Which of these 11 crystals that contain oxygen comes to an elastic constant C11 of 46 GPa within 10 GPa? Candidates are taken one at a time, with PBE calculations in the unnamed plane-wave code.

The formation energy of each candidate is known from earlier calculations:

<table>
<tr><th>candidate</th><th>structure</th><th>formation energy (eV/atom)</th></tr>
<tr><td>SrCd3O4</td><td>Pm-3m</td><td>−1.412</td></tr>
<tr><td>CsYWMoO8</td><td>P3m1</td><td>−2.544</td></tr>
<tr><td>Zr2GeSnO8</td><td>I-42m</td><td>−2.448</td></tr>
<tr><td>GaIn3O6</td><td>R-3</td><td>−1.567</td></tr>
<tr><td>HfFeO3</td><td>R-3</td><td>−2.315</td></tr>
<tr><td>HfSiO4</td><td>I4_1/amd</td><td>−3.138</td></tr>
<tr><td>ZrHfGe2O8</td><td>I-4</td><td>−2.525</td></tr>
<tr><td>Ba2SrZr3O9</td><td>P4/mmm</td><td>−3.270</td></tr>
<tr><td>BaLaCu2O6</td><td>P4/mmm</td><td>−1.654</td></tr>
<tr><td>AgReO4</td><td>I4_1/a</td><td>−1.293</td></tr>
<tr><td>Mg4Ti2SiGeO12</td><td>R3</td><td>−2.642</td></tr>
</table>

Previous results suggest that, for crystals that contain oxygen, the elastic constant C11 is mostly lower where the formation energy is higher. Candidates are picked with this in mind.

First up is ZrHfGe2O8, which gives 389 GPa. Too high. Moving to a higher formation energy, we try AgReO4 (−1.293 eV/atom), which gives 42 GPa. That matches the target of 46 GPa. Search closed after two runs.